Which of the crystals of space group Pnma meets the band gap requirement

We look for a crystal with a band gap of 5.67 eV, within 0.20 eV, among 8 crystals of space group Pnma. Candidates are calculated one at a time with revTPSS, using VASP 6.6.1.

The table below lists the mean atomic mass of each candidate, which is already known.

| candidate | mean atomic mass (u) |
|---|---|
| PtSi | 112 |
| TiO2 | 27 |
| TiSi | 38 |
| SiO2 | 20 |
| GeS | 52 |
| ZrTe | 109 |
| ZrO2 | 41 |
| CrCoO4 | 29 |

Among crystals of space group Pnma, a higher mean atomic mass has mostly gone together with a smaller band gap in earlier results, and the search uses this to choose the next candidate.

1. The search begins with ZrTe. Its band gap is 0.00 eV.
2. The result is below the target. We therefore move to a crystal with a lower mean atomic mass, namely SiO2 (20 u), which gives 5.67 eV.

This is the crystal the search was looking for.